**Matching a desired density of states near the Fermi level across crystals of space group R-3m that contain tungsten**

Calculations with Quantum ESPRESSO 7.5 at the PBEsol level were carried out candidate by candidate to find which of 12 crystals of space group R-3m that contain tungsten has a density of states near the Fermi level of 1.09 states/eV per atom within 0.03 states/eV per atom.

Each candidate's mean atomic mass, known in advance, is listed below.

```
candidate,mean atomic mass (u)
Ta2Nb2WSi5,87.2
Zr2Hf2WC5,78.3
NiW,121.3
Ti3WC4,46.9
RuWN2,78.2
Hf2VMn4W,101.4
InWO2,82.7
LiWO2,55.7
Ta2Nb2WP5,88.6
ZrWN2,75.8
W2SiC,101.9
TaW,182.4
```

For crystals of space group R-3m that contain tungsten, earlier results indicate that the density of states near the Fermi level is mostly higher where the mean atomic mass is higher. We use this to guide the choice.

A first calculation for Zr2Hf2WC5 gives 0.23 states/eV per atom.

The value lies below the target, and the next candidate, NiW, has a higher mean atomic mass of 121.3 u. It yields 1.08 states/eV per atom.

As this value agrees with 1.09 states/eV per atom within the tolerance, this is the crystal sought, and the search ends here.